Density across a set of crystals that contain tungsten

Which of 12 crystals that contain tungsten has a density of 14.5 g/cm³, within 0.4 g/cm³? The density is calculated with PET-OMat-S in UPET, one candidate at a time.

The mean atomic mass of each candidate is already known and is listed below.

```
candidate          mean atomic mass (u)
TiWPC (R3m)                        68.7
HfCrWC3 (P3m1)                     75.1
Nb2V3WC3 (R3)                      62.1
TaNbW2 (P4mm)                     160.4
CoWSi2 (P4/mmm)                    74.7
W3MoSi4Ge4 (I4mm)                  87.5
HfWMoC2 (R3m)                      96.5
Ta2WN3 (P-6)                       98.0
Nb3VWC5 (R3m)                      57.4
VWN2 (Pmma)                        65.7
TaReW2 (F-43m)                    183.7
TaW (I4_1/amd)                    182.4
```

Since earlier results for crystals that contain tungsten mostly pair a higher mean atomic mass with a higher density, the candidates are chosen accordingly. The search begins with HfCrWC3. Its density is 11.9 g/cm³. This lies below the target. With its higher mean atomic mass of 98.0 u, Ta2WN3 is calculated next and gives 14.4 g/cm³. This crystal meets the target of 14.5 g/cm³ within the tolerance, and the search stops.